**Matching a wanted elastic constant C33 within crystals that contain thallium**

This search runs through 10 crystals that contain thallium one by one. It stops at an elastic constant C33 of 82.83 GPa, within 2.00 GPa. All calculations use PET-MAD-S 1.6 in UPET. Earlier calculations give the formation energy of each candidate:

| candidate | structure | formation energy (eV/atom) |
|---|---|---|
| NaIn2TlC2 | P-6m2 | 0.759 |
| Na2TlBC2 | P-6m2 | 1.068 |
| Tl3Br2Cl | P-6m2 | −1.105 |
| Tl2BrCl | R-3m | −1.137 |
| TlPt5Pb | P4/mmm | −0.043 |
| CsTlBr2 | P-3m1 | −1.581 |
| AlTlAs2 | P4/mmm | 0.055 |
| KIn2TlC2 | P-6m2 | 0.746 |
| KTlI2 | P-3m1 | −1.349 |
| LiIn2TlC2 | P-6m2 | 0.315 |

For crystals that contain thallium, formation energy and elastic constant C33 tend to rise together. Earlier results show a higher formation energy mostly paired with a higher elastic constant C33. This steers the choice. The search starts with Tl2BrCl. The result is 22.06 GPa. This undershoots. The search turns to AlTlAs2, whose formation energy is higher at 0.055 eV/atom. The result is 58.69 GPa. A straight line through the last two results puts the target at a formation energy of about 0.841 eV/atom. Of the remaining candidates, NaIn2TlC2 comes nearest, at 0.759 eV/atom. It gives 46.42 GPa. Against expectation, NaIn2TlC2 moved the result away from the target. The formation energy does not explain everything. Because the last value is too low, the next candidate should have a higher formation energy. Na2TlBC2, at 1.068 eV/atom, is chosen and yields 83.32 GPa. This is the crystal that was looked for. The search took four runs.